A volume per atom of 12.88 Å³, within 0.40 Å³, is sought among 13 crystals that contain hafnium. The volume per atom of each candidate is obtained separately from a SevenNet-0 calculation in SevenNet 0.13.0. For each candidate, the table gives the mean atomic mass, which is known in advance.

```
candidate            mean atomic mass (u)
HfNbO4 (P-4m2)                         56
SrHfSnPbO6 (P4/mmm)                    69
HfRu2Si2 (I4/mmm)                      87
SrHf2PbO6 (P4/mmm)                     75
ZrHfTi2O8 (C222)                       41
HfWO5 (Pm)                             63
HfTiSe4 (Pm)                           90
HfVMnOs (F-43m)                       119
Hf3Nb3CrN7 (Cm)                        69
HfSiGeSnO8 (P2)                        44
Zr2HfTiS8 (P-4m2)                      55
HfTiO4 (C2/m)                          48
HfTi2MoO8 (Cmm2)                       42
```

Earlier results for crystals that contain hafnium show that those with a higher mean atomic mass mostly have a larger volume per atom, and this guides the choice of candidates.

1. The crystal HfTi2MoO8 comes first, and its volume per atom turns out to be 11.61 Å³.
2. As the result is too low, the search moves to a higher mean atomic mass and takes HfTiO4 (48 u), which comes out at 12.98 Å³.

The result lies within the allowed deviation from the target, and this crystal ends the search.